Let's find which of 10 crystals of space group R-3m reaches a volume per atom of 8.8 Å³, within 0.4 Å³. The volume per atom of each candidate comes from PBEsol in the unnamed code, one at a time. Here's the mean atomic mass of each candidate, known before we start.

| candidate | mean atomic mass (u) |
|---|---|
| Al4InN5 | 29.28 |
| SnB3 | 37.78 |
| NbAuN2 | 79.47 |
| CoNiO2 | 37.41 |
| Sc2GeSe | 60.38 |
| V5CN4 | 32.27 |
| NbAgN2 | 57.20 |
| MgAl | 25.64 |
| Cu4GeTe5 | 96.48 |
| AlFe2Sn | 64.35 |

So for crystals of space group R-3m, the earlier results suggest a rule: when the mean atomic mass is higher, the volume per atom is mostly larger too. We use that to pick candidates.

The first candidate is NbAuN2, which gives 13.1 Å³. Since that's too high, we look for a lower mean atomic mass. For NbAgN2 the mean atomic mass is 57.20 u, and the result is 13.1 Å³. Too high. We go to a lower mean atomic mass and take CoNiO2, whose mean atomic mass is 37.41 u. That gives 9.3 Å³. The linear estimate says a mean atomic mass of about 34.81 u. The best match left is V5CN4, with 32.27 u, and it comes out at 8.5 Å³. So this crystal is the match, and the search ends after four runs.